Dependence of the transverse speed of sound of Ca3AsBr3 (Pm-3m) on share of Ca replaced by Sr

At which share of Ca replaced by Sr does Ca3AsBr3 (Pm-3m) attain a transverse speed of sound of 2.250 km/s, to within 0.020 km/s? This was determined from PET-OMat-S calculations performed with UPET 0.3.1. Calculations are available only at the following settings: 0, 33.3, 66.7 and 100 %.

The search started at 0 % with a result of 2.625 km/s. The first run used the extreme setting and returned a value that was too high. This left settings on a single side of it, of which 33.3 % was tried next. The result was 2.436 km/s. A linear estimate from the last two results places the target near 66 %. At the closest available setting, 66.7 %, we obtain 2.324 km/s. From a linear estimate based on the last two runs, the target should be reached near 89 %. The run at 100 %, the nearest available setting, gives 2.244 km/s. The tolerance is thus satisfied, and the search terminates after four runs.